# Searching crystals of three elements for a wanted minimum optical phonon frequency

The search runs over 11 crystals of three elements. The target minimum optical phonon frequency is 61.79 cm⁻¹, within 3.00 cm⁻¹. One candidate at a time gets a SevenNet-l3i5 calculation in SevenNet. We start from what earlier calculations give us. That is the volume per atom of every candidate, listed below.

<table>
<tr><th>candidate</th><th>volume per atom (Å³)</th></tr>
<tr><td>Co2RhIr (P3m1)</td><td>12.80</td></tr>
<tr><td>YGaPt2 (P6_3/mmc)</td><td>19.09</td></tr>
<tr><td>ScAlP2 (P4/mmm)</td><td>17.64</td></tr>
<tr><td>Ni2SiGe (P2_1/m)</td><td>12.86</td></tr>
<tr><td>Cu2AgIr (C2/m)</td><td>14.24</td></tr>
<tr><td>GaCuSe2 (I-42d)</td><td>22.59</td></tr>
<tr><td>Mg14SiPb (Amm2)</td><td>22.73</td></tr>
<tr><td>MnFeGe2 (P2_1)</td><td>13.00</td></tr>
<tr><td>Zr6AlSb (C2/m)</td><td>21.98</td></tr>
<tr><td>Ni5AuSn6 (R-3)</td><td>18.37</td></tr>
<tr><td>ZnCd2Pt (P4/mmm)</td><td>18.28</td></tr>
</table>

Earlier results give us a hint for crystals of three elements. Those with a larger volume per atom mostly have a lower minimum optical phonon frequency. We let this guide the choice.

Take Zr6AlSb first. It gives 72.71 cm⁻¹. That is too high. So we want a crystal whose volume per atom is larger. We take Mg14SiPb, with a volume per atom of 22.73 Å³. It gives 36.72 cm⁻¹. Use the last two results for a linear estimate. It gives a volume per atom near 22.21 Å³. The best match left is GaCuSe2, at 22.59 Å³, which gives 59.79 cm⁻¹. This meets 61.79 cm⁻¹ within the tolerance. So the search has found its crystal.